**Which value of the pressure brings Co2Pt3Si10 (I4/mmm) to the wanted volume per atom**

My goal was a volume per atom of 14.191 Å³ for Co2Pt3Si10 (I4/mmm), within 0.020 Å³, by adjusting the pressure. I did the calculations in VASP 6.6.1 at the PBEsol level. Any run I do has to be at one of 0, 1.5, 3, 4.5 and 6 GPa, as no other settings are possible.

I started at 0 GPa and got 14.420 Å³. The last result was too high, and since pressure lowers the volume per atom, 3 GPa was the sensible next setting. That run gave 14.184 Å³. This meets the target of 14.191 Å³ within the tolerance, and I ended the search after two runs.